Problem: find the biaxial strain in the (001) plane for which the band gap of SnO2 (rutile) is 0.65 eV, within 0.02 eV. Method: calculations with PBE+D3(BJ), carried out in Quantum ESPRESSO 7.5. Runs are possible at 0, +1.5, +3 and +4.5 % and at no other setting.

Starting at 0 %, we obtain 0.79 eV. Next comes +1.5 %, which gives 0.66 eV. It is chosen because the first run, made at the extreme setting, gave a value that was too high, so only settings on the opposite side are left to try. That result is close enough to 0.65 eV, and the search stops after two runs.